The density of GeN2 (Pa-3) is to be brought to 4.882 g/cm³ (tolerance 0.080 g/cm³) by varying the share of N replaced by P. Each run uses PBEsol in VASP 6.6.1. Available settings for the runs: 0, 25, 62.5, 87.5 and 100 %. No other values can be run.

Run 1, at 87.5 %, gives 4.425 g/cm³.

Result too low, direction unknown from one point. Run at 25 % gives 5.050 g/cm³.

The results at 25 % and 87.5 % enclose the target. At 62.5 %, in between, the value is 4.852 g/cm³.

The target was 4.882 g/cm³, and this result is within tolerance. Done.

The interpolated setting for exactly 4.882 g/cm³ is about 56.8 %.